Screening crystals of space group R3m that contain nitrogen for a given formation energy

Which of 11 crystals of space group R3m that contain nitrogen has a formation energy of -0.227 eV/atom, within 0.030 eV/atom? The formation energy is calculated for one candidate at a time, with r2SCAN in VASP 6.6.1. The table lists the candidates with their volume per atom. The values come from earlier calculations.

```
candidate   volume per atom (Å³)
AlGa6Sb4N3                 20.87
Sc2In2BN5                  10.77
Sc4GaN5                    13.94
Al4B3As6N                  17.15
In5As2P2N                  24.66
AlGa6As4N3                 17.58
ScB4N5                      7.24
AlGa6P4N3                  16.26
In5P3N2                    21.46
ZrMoCN                     11.34
Ga5AsP3N                   18.92
```

In crystals of space group R3m that contain nitrogen, the volume per atom and the formation energy mostly rise together, as earlier results show. Those with a larger volume per atom thus tend to have a higher formation energy. This guided the search.

The search begins with AlGa6P4N3, which gives -0.381 eV/atom. The value is too low. The search moves to a larger volume per atom. AlGa6As4N3, with 17.58 Å³, gives -0.247 eV/atom. The crystal meets the condition. The search took two runs.